Determination of the biaxial strain in the (001) plane at which Li2MnO2F (Cc) attains a prescribed mean nearest-neighbour distance

The biaxial strain in the (001) plane at which the mean nearest-neighbour distance of Li2MnO2F (Cc) attains 1.9399 Å, to within 0.0010 Å, is to be determined. For this purpose, calculations are carried out with PBEsol using VASP. The settings open to calculation are restricted to -2, -1, 0, +1 and +2 %.

A value of 1.9378 Å results from the first run, at 0 %. The value obtained so far is too low. Since stretching a crystal usually moves its atoms apart, the next run is made at +2 %, which gives 1.9492 Å. With the target enclosed by the runs at 0 % and +2 %, the intermediate setting +1 % is chosen next. It gives 1.9437 Å. Neither 0 % nor +1 % gives a result within the tolerance, even though these two neighbouring settings bracket the target of 1.9399 Å. The closer of the two is 0 %, with 1.9378 Å. By linear interpolation, the target would be met at about +0.4 %.